# Search for a wanted ionisation energy among films that contain cadmium

The goal is an ionisation energy of 8.153 eV, within 0.040 eV, and the candidates are 12 films that contain cadmium. Calculations with WC in GPAW 26.7.0 are done for one candidate at a time. The structures used here come from an earlier relaxation with r2SCAN. For each candidate, the band gap has been calculated before. These values are collected in the table below.

```
candidate	crystal structure	film	band gap (eV)
CdSiTeC(11-20)	R3m	5.8 Å	0.7
ZnCd2SeS2(100)	I-4m2	8.1 Å	1.5
ZnCdSe2(11-20)	R3m	8.3 Å	1.6
CdPb2S3(100)	Immm	8.0 Å	1.3
CdPbAsP(010)	Cc	4.3 Å	0.9
CdF2(111)	fluorite	15.6 Å	3.0
Cd2PCl(11-20)	R3m	4.3 Å	2.0
ZnCdTeSe(11-20)	R3m	4.3 Å	2.1
Mg3Zn2CdTe6(10-10)	P31m	20.1 Å	1.7
Cd2TeSe(100)	P4/nmm	8.3 Å	1.0
CdSe(10-10)	wurtzite	11.4 Å	1.1
Cd3TeSeS(100)	Imm2	6.5 Å	1.2
```

Among films that contain cadmium, a larger band gap has mostly gone together with a higher ionisation energy in earlier results, and the search uses this to choose the next candidate.

1. We start with CdSiTeC(11-20), which gives 5.188 eV.
2. This is too low, so the next candidate has a larger band gap: CdF2(111), whose band gap is 3.0 eV. It gives 8.178 eV.

The search ends with CdF2(111), whose value of 8.178 eV meets the target after two runs.